### Finding the thickness of a film with (11-20) faces that gives BN (wurtzite) a chosen band gap

For BN (wurtzite), the question is which thickness of a film with (11-20) faces brings the band gap to 3.87 eV within 0.07 eV. Calculations with PBE in VASP 6.6.1 were used to find out. Only a fixed set of settings was available for the calculations, namely 3.8, 6.4, 8.9 and 11.5 Å, so the answer has to be one of these.

The search began with a run at 6.4 Å, giving 3.60 eV. As the value is too low and the right direction is not yet known, the next run was at 8.9 Å. It gives 3.82 eV. This lies close enough to the target of 3.87 eV, and the search was therefore stopped after two runs.